# Screening crystals of space group P2_1/m by band gap

Calculations with LDA in FLEUR MaX-R8.1 are used to find which of 12 crystals of space group P2_1/m reaches a band gap of 0.50 eV, within 0.03 eV. We go through the candidates one by one. The crystal structures were relaxed beforehand with rev-vdW-DF2, a different method from the one used for these values.

The table below gives the mean atomic mass of each candidate, which is known in advance.

| candidate | mean atomic mass (u) |
|---|---|
| Mo2Te3Se | 108.9 |
| SrSnO2 | 59.6 |
| GeSnS2 | 63.9 |
| GeSnSe2 | 87.3 |
| Ge2SeS | 64.1 |
| TiSnTeSe3 | 88.5 |
| SnPbO2 | 89.5 |
| CdSnO2 | 65.8 |
| PtSnSe4 | 104.9 |
| Ge2TeSe | 88.0 |
| HfTiTeSe3 | 98.5 |
| HfPtSe4 | 114.9 |

Among crystals of space group P2_1/m, a higher mean atomic mass has mostly gone with a smaller band gap in earlier results. This helps us decide which candidate to try.

The first candidate is GeSnS2, which gives 0.73 eV. The value is above the target. We therefore choose CdSnO2, which has a higher mean atomic mass of 65.8 u, and obtain 0.55 eV. Too high. To bring the value down, we move to a higher mean atomic mass. The next candidate is GeSnSe2 with 87.3 u, and it gives 0.50 eV. That is close enough to 0.50 eV, and the search ends with this crystal.